### Memo: mean nearest-neighbour distance requirement and candidate selection among crystals that contain indium

Target: a mean nearest-neighbour distance of 2.225 Å, within 0.030 Å, among 12 crystals that contain indium. Each candidate is calculated in turn with SevenNet-0 in SevenNet.

Already available for all candidates is the mean atomic mass, shown below.

| candidate | mean atomic mass (u) |
|---|---|
| InSbOF5 (C2/m) | 43 |
| LaInO3 (R-3c) | 60 |
| In8NiAg3 (P422) | 108 |
| YScInN3 (Imm2) | 48 |
| GaIn3AsP3 (Cm) | 73 |
| GaInCdO4 (R3m) | 52 |
| AlIn2Sb2P (Cm) | 89 |
| Mn6GaInC2 (P4/mmm) | 54 |
| Li6AlIn5 (P3m1) | 54 |
| LaInPb (I4_1md) | 154 |
| InAs (zinc blende) | 95 |
| YScInN3 (C2/m) | 48 |

Earlier results for crystals that contain indium show that those with a higher mean atomic mass mostly have a larger mean nearest-neighbour distance. This guides the choice of candidates.

A first calculation for InAs returns 2.681 Å.

With the result too high, the search moves to GaInCdO4, whose mean atomic mass is 52 u, a lower value. It yields 2.065 Å.

A straight line through the last two results puts the target at a mean atomic mass of about 63 u. Of the remaining candidates, LaInO3 comes nearest (60 u), and it gives 2.213 Å.

That matches the target of 2.225 Å, and the search ends after three runs.